Calculations with PBEsol in GPAW determine the pressure at which the band gap of Ti2SnPbO6 (P4/mmm) comes to 1.23 eV, within 0.01 eV. Geometries come from a prior relaxation with PBE. Calculations are available only at 0, 3, 6 and 12 GPa.

A first run at 6 GPa yields 1.20 eV. The result falls short of the target, and one run cannot show the way, so a run at 0 GPa follows. It yields 1.26 eV. A straight line through the last two runs reaches the target at about 3.0 GPa. The nearest available setting, 3 GPa, gives 1.23 eV. This meets the target within the tolerance, and no further runs are needed.

The runs above are tabulated in the order made.

```
pressure (GPa)  band gap (eV)
6                        1.20
0                        1.26
3                        1.23
```